Finding the biaxial strain in the (11-20) plane that gives CdS (wurtzite) a set minimum direct gap

Goal: a minimum direct gap of 2.020 eV ± 0.006 eV for CdS (wurtzite), by varying the biaxial strain in the (11-20) plane. Calculations: HSE06, Quantum ESPRESSO 7.5. The geometries come from an earlier relaxation with r2SCAN. Runs can be made at 0, +0.5, +1 and +1.5 % only.

A first run at 0 % yields 2.151 eV. With the extreme setting the value is too high, which leaves settings on one side only. +0.5 % comes next and gives 2.110 eV. The last two runs, joined by a straight line, point to about +1.60 %. At +1.5 %, the closest available, the result is 2.022 eV. This lies within the tolerance. Done after three runs.